Among 16 crystals that contain tellurium, we look for a density of 6.921 g/cm³, within 0.100 g/cm³. The density of each candidate is calculated in turn, with PET-OMat-S in UPET 0.3.1. The table below lists the mean atomic mass of each candidate, which is already known.

| candidate | structure | mean atomic mass (u) |
|---|---|---|
| Cd2TeSe | C2/m | 108 |
| Li6TeC | P-6m2 | 23 |
| Ba2MnTeO6 | Fm-3m | 55 |
| Zn5Te2S3 | I-4m2 | 68 |
| Mn3Cd2Te5 | R3m | 103 |
| RuTeS | Cm | 87 |
| ZnHg2Te3 | Imm2 | 142 |
| Mg2TeSe | P4/mmm | 64 |
| Cd3Te2S | Cm | 104 |
| NiPdTe2Se2 | P2 | 96 |
| Hg2TeSe | R-3m | 152 |
| SbAsTe2Se | Imm2 | 106 |
| CdPb4Te4S | R3m | 148 |
| MnTe | zinc blende | 91 |
| GaCuHg2Te4 | I-4 | 131 |
| AgTe | zinc blende | 118 |

Earlier results for crystals that contain tellurium show that those with a higher mean atomic mass mostly have a higher density. We use this to guide the choice.

Our first calculation is for SbAsTe2Se, with a result of 6.083 g/cm³.

The result is below the target, so the next candidate should have a higher mean atomic mass. We take GaCuHg2Te4, whose mean atomic mass is 131 u, and get 6.729 g/cm³.

From the last two results, a straight line suggests a mean atomic mass of roughly 138 u. Among the candidates still open, ZnHg2Te3 is closest with 142 u. It gives 6.856 g/cm³.

This crystal meets the target of 6.921 g/cm³ within the tolerance, so it is the one we were looking for. The search took three runs.